Calculations with PBEsol in VASP determine the pressure at which BN (zinc blende) has an isotopically pure lattice thermal conductivity at 300 K of 1971.73 W/(m K), to within 20.00 W/(m K). Runs are available only at 0, 4, 8 and 16 GPa.

Run 1 at 0 GPa yields 1872.84 W/(m K). The first run used the setting at one end of the range, and its value came out too low. That leaves only the settings on one side, so 4 GPa is tried next. It gives 1965.55 W/(m K). The target was 1971.73 W/(m K). This result is within tolerance, and the search stops here.